We sought the biaxial strain in the (0001) plane at which the minimum direct gap of MgCO3 (R-3c) reaches 8.928 eV, within 0.004 eV. The minimum direct gap was calculated with GLLB-SC in GPAW. The structures used here had been relaxed with PBEsol. Only -1.5, -0.75, 0, +0.75 and +1.5 % are available as settings for the runs.

At -0.75 %, the result is 8.895 eV. Too low. The next run, at +0.75 %, shows which way to go: it gives 8.929 eV.

The target was 8.928 eV, and this result is within the tolerance. The search ended after two runs. Interpolated between runs, 8.928 eV is reached at about +0.706 %.